Finding the biaxial strain in the (001) plane at which FeCoNiPt (Pmmm) reaches a chosen density

Our question concerns FeCoNiPt (Pmmm): what biaxial strain in the (001) plane brings its density to 12.62 g/cm³, give or take 0.02 g/cm³? To find out, we run PBEsol calculations in GPAW. You are limited to the settings -1, 0, +1 and +2 %, and no runs can be made at values in between.

As a starting point we take 0 %, and the result is 12.76 g/cm³. Since the value is too high and stretching a crystal usually lowers its density, there is no need to test settings on the other side. The next run, at +1 %, produces 12.63 g/cm³. This meets the target of 12.62 g/cm³ within the tolerance, and the search is complete.